The task is to determine at which strain along [001] under uniaxial stress the transverse strain of FeW (Cmmm) comes to -0.249 % within 0.050 %. Each run is a PBEsol calculation in VASP 6.6.1. We are restricted to the settings -2, -1, +1 and +2 %, and no other runs can be performed.

A first calculation at +2 % yields -0.508 %. So far the value is too low. Since a crystal that is stretched in one direction usually shrinks across it, the next setting should lie on the side that corrects this, and we therefore try +1 %, which gives -0.260 %. Since this is close enough to the target of -0.249 %, no further runs are needed.